Mean nearest-neighbour distance of NiAs (NiAs type) as a function of biaxial strain in the (10-10) plane

For NiAs (NiAs type), the biaxial strain in the (10-10) plane is sought at which the mean nearest-neighbour distance equals 2.413 Å to within 0.001 Å. Each run uses revTPSS in VASP 6.6.1. The available settings are limited to -1.5, 0, +1.5 and +3 %.

A first calculation at 0 % gives 2.415 Å. The value so far is too high. Since stretching a crystal usually moves its atoms apart, the next setting is -1.5 %, which gives 2.409 Å. Since 2.413 Å falls between the results for the neighbouring settings -1.5 % and 0 %, and neither result is within the tolerance, no setting is accepted. The closest is 0 %, with 2.415 Å. A straight line through both results meets the target at about -0.5 %.